This section determines the biaxial strain in the (010) plane for which the strain normal to the plane of WMo3S8 (Imm2) is 0.67 % within 0.07 %. All runs use PBE+D3(BJ) in VASP. Runs are available at -2, -1, +1 and +2 % and at no intermediate or further settings.

The first run, at +1 %, gives -0.32 %. It is known that a crystal that is stretched in a plane usually gets thinner across it. With the current value too low, this points to -1 % as the next setting. The run gave 0.35 %. Drawing a straight line through the last two points puts the target near -2.0 %. The run at -2 %, the nearest available setting, gives 0.68 %. This is within the tolerance, so the search ends after three runs.